For Al2SbP (P-4m2), find the strain along [110] under uniaxial stress that gives a mean nearest-neighbour distance of 2.4557 Å, to within 0.0005 Å. You compute each setting with PBEsol+D3(BJ) in GPAW. You can run the calculation only at -1.2, 0, +1.2 and +2.4 %.

The search begins at 0 %, which gives 2.4485 Å. The current value is too low. From physics we know that stretching a crystal usually moves its atoms apart, so +2.4 % is the sensible next choice. It yields 2.4558 Å.

This lies within the tolerance, so the search stops. The interpolated setting for exactly 2.4557 Å is about +2.37 %.